We want a crystal with a maximum atomic spin moment of 2.3 μB, within 0.1 μB, from a list of 8 crystals that contain nitrogen. Method: r2SCAN+rVV10, program: VASP, one candidate per run. Before these calculations, all structures had been relaxed with PBEsol. Earlier calculations give the density of states near the Fermi level for all candidates, collected in this table.

```
candidate,DOS within 0.2 eV of the Fermi level (states/eV per atom)
Ti2CrCN2 (P-3m1),0.25
Co4N (Pm-3m),0.96
CrWN2 (P-6m2),0.63
HfCrN2 (P-6m2),0.31
TiRuCN (P4/mmm),0.74
Mg4VN4 (P-43m),0.31
HfTi2CrN4 (Cmmm),0.42
Cr4C3N (Pm-3m),0.34
```

Earlier work on crystals that contain nitrogen suggests a rule of thumb: where the density of states near the Fermi level is higher, the maximum atomic spin moment is mostly smaller. We follow it here.

Starting with HfCrN2: 2.7 μB. Since the value exceeds the target, the next candidate is HfTi2CrN4, whose density of states near the Fermi level is higher at 0.42 states/eV per atom. Its result is 2.3 μB. That matches 2.3 μB within the tolerance, so this is our crystal.